For MgZnO2 (R-3m), I want to know at which strain along [11-20] under uniaxial stress the maximum zone-centre phonon frequency without LO shift equals 618.1 cm⁻¹ to within 0.8 cm⁻¹. I run the unnamed code with PBEsol at a series of settings to find out. I can only run calculations at the following settings: -1.5, 0, +1.5 and +3 %.

I started at 0 %, which gives 610.9 cm⁻¹. That is too low, but from one run I cannot yet say which way the setting should change. A second run at +1.5 % gives 605.6 cm⁻¹. The linear estimate from the last two runs is about -2.0 %. At -1.5 %, the nearest setting I can use, the result is 617.5 cm⁻¹. This result lies within the tolerance, and I ended the search at this point.